Finding the pressure that gives Sr2TaSnO6 (P4/mmm) a target volume per atom

This search looks for the pressure that brings the volume per atom of Sr2TaSnO6 (P4/mmm) to 14.016 Å³ within 0.030 Å³, using VASP with PBE. Only the following settings are available for runs: 0, 1.5, 3 and 4.5 GPa.

Our first setting is 0 GPa, which gives 14.286 Å³.

Running 3 GPa next gives 13.952 Å³. This setting was chosen because the value was too high and pressure lowers the volume per atom.

The results at 0 GPa and 3 GPa lie on either side of the target. A run at 1.5 GPa, between them, gives 14.114 Å³.

No available setting meets the target. Neighbouring settings 1.5 GPa and 3 GPa bracket 14.016 Å³, yet both results fall outside the tolerance. Of the two, 3 GPa comes closest at 13.952 Å³, and linear interpolation puts the target near 2.4 GPa.